### Searching crystals of three elements for a specified minimum direct gap

The task is to find which of 13 crystals of three elements has a minimum direct gap of 0.68 eV, within 0.10 eV. The minimum direct gap is calculated for one candidate at a time with PBE+D3 in Quantum ESPRESSO 7.5.

Earlier calculations give the following values of volume per atom for the candidates.

<table>
<tr><th>candidate</th><th>volume per atom (Å³)</th></tr>
<tr><td>Cd2TeSe (R3m)</td><td>31.702</td></tr>
<tr><td>Al2GaN3 (P3m1)</td><td>10.874</td></tr>
<tr><td>GaAlSb2 (P-4m2)</td><td>29.480</td></tr>
<tr><td>NaZnP (P4/nmm)</td><td>18.313</td></tr>
<tr><td>GaAlN2 (P-4m2)</td><td>11.045</td></tr>
<tr><td>MgSnO2 (P4mm)</td><td>17.315</td></tr>
<tr><td>BiPO4 (Cmcm)</td><td>13.599</td></tr>
<tr><td>GeSiC2 (P-4m2)</td><td>11.204</td></tr>
<tr><td>AlB3N4 (Pmm2)</td><td>10.372</td></tr>
<tr><td>ZnSnO2 (P4mm)</td><td>16.937</td></tr>
<tr><td>SiSnC2 (P-4m2)</td><td>13.033</td></tr>
<tr><td>AlB3P4 (Pmm2)</td><td>17.980</td></tr>
<tr><td>AlB3As4 (Pmm2)</td><td>20.164</td></tr>
</table>

Among crystals of three elements, a larger volume per atom has in earlier results mostly gone with a smaller minimum direct gap, and the choice is made accordingly.

For the first candidate, ZnSnO2, the minimum direct gap comes out as 1.83 eV.

As the result lies above the target, AlB3As4 is chosen next for its larger volume per atom of 20.164 Å³. It yields 0.63 eV.

This lies within the tolerance, which identifies this crystal as the one sought.